Which of 10 crystals that contain boron has a band gap of 0.93 eV, within 0.10 eV? The band gap is calculated with PBE in SIESTA for one candidate at a time.

The table lists the mean atomic mass of each candidate, known beforehand.

```
candidate  structure  mean atomic mass (u)
LaLuIr6B4     P6/mmm                125.87
W3Mo3B2P2       Amm2                 92.29
B2SbAs           R3m                 54.58
AlGa2B3N6       P3m1                 23.57
MgMn2B2         Cmmm                 31.16
NbFeB           Fmmm                 53.19
BN          wurtzite                 12.41
Co2B          I4/mcm                 42.89
GaInBP3           Cm                 48.05
AlInBN3         P3m1                 32.44
```

The choice relies on earlier results for crystals that contain boron: where the mean atomic mass is higher, the band gap is mostly smaller.

First candidate: GaInBP3. Its band gap is 0.32 eV. Below target. AlInBN3, whose mean atomic mass is lower at 32.44 u, gives 0.96 eV. This crystal satisfies the search for 0.93 eV. Total: two runs.